For 10 films that contain fluorine, the electron affinity is calculated with PBE in Quantum ESPRESSO, candidate by candidate, until one reaches 1.87 eV within 0.20 eV.

The following table lists the mean nearest-neighbour distance for each candidate, taken from earlier calculations.

```
candidate         crystal structure                     film  mean nearest-neighbour distance (Å)
Ca2ClF3(11-20)                  R3m                    7.8 Å                               2.3002
Cs2TlFeF6(110)                Fm-3m                    6.6 Å                               2.2229
CaF2(111)                  fluorite                    9.6 Å                               2.3727
Sr2MgZnP2F2(100)                  –   8 Å, Mg at the surface                               2.4109
BePdF6(11-20)                   R-3                   12.0 Å                               1.7443
Mg2Zn2ClF7(100)                   –  13 Å, Cl at the surface                               2.0591
RbF(001)                  rock salt                   17.2 Å                               2.8381
KAlClF3(100)                      –   7 Å, Cl at the surface                               1.9638
AlFeF5(100)                    Immm                    5.4 Å                               1.8245
Li2HfF6(11-20)                P-31m                    5.0 Å                               1.9392
```

In films that contain fluorine, the electron affinity is mostly smaller when the mean nearest-neighbour distance is larger, as earlier results show. The search uses this trend to pick candidates.

The first run, for CaF2(111), yields an electron affinity of 1.45 eV. Too low. The next candidate, Ca2ClF3(11-20), has a smaller mean nearest-neighbour distance of 2.3002 Å and gives 1.51 eV. The linear estimate from the last two results is a mean nearest-neighbour distance of about 1.8652 Å. The closest remaining candidate is AlFeF5(100), with 1.8245 Å. It gives 4.57 eV. Drawing a straight line through the last two results places the target near a mean nearest-neighbour distance of 2.2442 Å. Next is Cs2TlFeF6(110) (2.2229 Å), which gives 3.77 eV. The search ends without a match. Based on the results so far and the rule that guided the search, the wanted crystal should have a mean nearest-neighbour distance between 2.2229 Å and 2.3002 Å, but none of the untried candidates falls in this range. The closest result came from Ca2ClF3(11-20), with 1.51 eV.